## Finding the share of Sn replaced by Ge that gives MgMn6Sn6 (P6/mmm) a chosen net spin moment per atom

Using r2SCAN+rVV10 in VASP, we search for the share of Sn replaced by Ge at which the net spin moment per atom of MgMn6Sn6 (P6/mmm) comes to 1.175 μB, allowing a deviation of 0.020 μB. Before these calculations, we relax the crystal structures with r2SCAN. Our calculations admit no settings other than 0, 16.7, 50, 83.3 and 100 %.

At 0 %, the starting point, the calculation yields 1.574 μB.
With the first run at the outermost setting and its value too high, all remaining settings lie on a single side. The calculation therefore continues with 16.7 %, which yields 1.544 μB.
Still short of the target after a step in the right direction, we go on to 50 % and obtain 1.228 μB.
The last change points the right way without reaching the target, so we push on to 83.3 %. There we find 1.136 μB.
The search ends without a setting inside the tolerance. The results for 50 % and 83.3 %, which are adjacent, bracket the target 1.175 μB. Of these, 83.3 % comes closest and gives 1.136 μB. Interpolating linearly between them yields about 69 % for the target.